Li2ZrO3 (C2/c): mean nearest-neighbour distance against biaxial strain in the (001) plane

For Li2ZrO3 (C2/c), the mean nearest-neighbour distance is to be brought to 2.0909 Å within 0.0010 Å by choosing the biaxial strain in the (001) plane. Runs use PBE in VASP. Runs are possible only at -3, -1.5, 0, +1.5 and +3 %.

A first run is made at 0 %. It gives 2.0826 Å. +3 % is tried next because the value so far is too low and stretching a crystal usually moves its atoms apart. The result is 2.0915 Å. The result is within the tolerance. The search is complete after two runs. Exactly 2.0909 Å would lie at roughly +2.80 %, by interpolation between runs.